The task: among 16 crystals of space group Pmm2, find one with a density of 6.9 g/cm³, give or take 0.2 g/cm³. Each candidate is calculated separately with PBE+D3(BJ), using Quantum ESPRESSO 7.5.

Each candidate's mean atomic mass is known in advance and listed here.

```
candidate	mean atomic mass (u)
AlB3P2N2	19
SrCdAsBr	89
CdHgI2Br2	121
AlAuTeSe	108
CuAuICl	106
SiGeSn2	85
Al2Se2BrCl	55
AlGaB2As2N2	37
AlB3As4	45
SrPbAsI	124
In2BrClO2	63
SrCdAsCl	78
B7SbN8	19
Au2Hg6SO3	140
SrCdAsI	100
CdSn5O6	67
```

Among crystals of space group Pmm2, a higher mean atomic mass has mostly gone with a higher density in earlier results, which tells us where to look.

As a first try we take Au2Hg6SO3. The calculated density is 11.3 g/cm³.

Too high a result points to a lower mean atomic mass, and CdSn5O6, at 67 u, is calculated next, yielding 6.5 g/cm³.

A straight line through the last two results puts the target at a mean atomic mass of about 73 u. Of the remaining candidates, SrCdAsCl comes nearest (78 u), and it gives 4.9 g/cm³.

Contrary to what we expected, SrCdAsCl is further from the target. Clearly, more than the mean atomic mass matters. Being below the target, the result points to a higher mean atomic mass. For AlAuTeSe (mean atomic mass 108 u), the calculation gave 7.5 g/cm³.

From the last two results, a straight line points to a mean atomic mass of about 101 u. Among those left, SrCdAsI is closest with 100 u. The calculation gives 4.1 g/cm³.

Drawing a straight line through the last two points, we expect the target near a mean atomic mass of 107 u. The closest candidate left is CuAuICl, at 106 u. Its result is 6.8 g/cm³.

That matches the target of 6.9 g/cm³, so the search ends with this crystal.